The aim is to find the pressure at which the density of CeO (R3m) reaches 7.0 g/cm³ within 0.1 g/cm³. Each run uses PBEsol in VASP 6.6.1. Only the settings 0, 3, 6 and 9 GPa are available for calculation.

The first run, at 9 GPa, gives 7.2 g/cm³. The last result was too high. The relevant physical fact is that pressure raises the density. Accordingly, 6 GPa was chosen next. This run gave 7.0 g/cm³. This is within the tolerance. The search is complete.